# Finding the share of Sn replaced by Ti at which SnO2 (I4_1/amd) has the desired volume per atom

The aim is to find the share of Sn replaced by Ti at which the volume per atom of SnO2 (I4_1/amd) comes to 13.898 Å³, within 0.100 Å³. Calculations with MACE-MPA-0 in MACE are used for this. Calculations are possible at 0, 25, 50, 75 and 100 % and at no other settings.

The first run, at 100 %, gives 11.809 Å³. Since the first run was made at an extreme setting and returned a value that was too low, the search can continue in one direction only. The next run used 75 % and gave 12.398 Å³. Drawing a straight line through the last two results places the target at about 11 %. The run is made at 0 %, the nearest setting, and gives 14.118 Å³.

Since the results at 0 % and 75 % bracket the target, 50 % is taken next. The result is 13.037 Å³. With the target between the values at 0 % and 50 %, the next setting is 25 %. It yields 13.522 Å³. Since 0 % and 25 % are neighbours among the available settings and bracket the target of 13.898 Å³ without either meeting the tolerance, no suitable setting exists. The better of the pair is 0 %, which gives 14.118 Å³. A linear fit between the two results puts the crossing at about 9 %.